Biaxial strain in the (111) plane as a means of fixing the density of K2NaAlF6 (Fm-3m)

For K2NaAlF6 (Fm-3m), the biaxial strain in the (111) plane is sought that gives a density of 2.880 g/cm³, with a tolerance of 0.007 g/cm³. All runs use PBE in CP2K 2026.2. The protocol allows calculations at -2, -1, 0, +1 and +2 % and at no intermediate or further settings.

At 0 % the first result is 2.828 g/cm³. The current result is too low. It is known that stretching a crystal usually lowers its density, so the search moves to -1 %, where the value is 2.867 g/cm³.

Right direction, insufficient step. Next run at -2 %: 2.903 g/cm³. The search ends without a match. Settings -2 % and -1 % are adjacent, and their results bracket the target of 2.880 g/cm³, yet both fall outside the tolerance. The closest is -1 %, giving 2.867 g/cm³. Linear interpolation between them places the target at about -1.4 %.

All calculations performed are summarised in the following table, in chronological order.

```json
[
  {"strain (%)": 0, "density (g/cm³)": 2.828},
  {"strain (%)": -1, "density (g/cm³)": 2.867},
  {"strain (%)": -2, "density (g/cm³)": 2.903}
]
```